The strain along [001] under uniaxial stress that gives Pb2TeS (C2/m) a chosen density

Runs with PBEsol in VASP search for the strain along [001] under uniaxial stress that brings the density of Pb2TeS (C2/m) to 8.009 g/cm³, within 0.009 g/cm³. The available settings are -3, -1.5, 0, +1.5 and +3 %, and nothing in between can be run.

At 0 %, the first result is 8.095 g/cm³. So far the result is too high, and stretching a crystal usually lowers its density. That points to +1.5 %, which gives 8.053 g/cm³. By a linear estimate, the target lies near +3.1 %. The next run uses the nearest setting, +3 %, and returns 8.011 g/cm³. That is within the tolerance of the target, so the search ends.